Our question concerns ZnSiN2 (Pna2_1): which biaxial strain in the (010) plane yields a band gap of 3.76 eV within 0.01 eV? We proceed by running r2SCAN calculations in VASP 6.6.1. Calculations are available only at 0, +0.8, +1.6 and +2.4 %, so the answer has to be one of these settings.

At 0 %, the starting point, the result is 3.90 eV. The first run used a setting at the end of the available range, and its result was too high. Only settings on one side therefore remain, and the next to try is +0.8 %, which gives 3.83 eV. From a straight line through the two latest points, the target should lie at roughly +1.60 %. A run at +1.6 %, the nearest setting to this, yields 3.75 eV. This is within the tolerance, so the search ends here.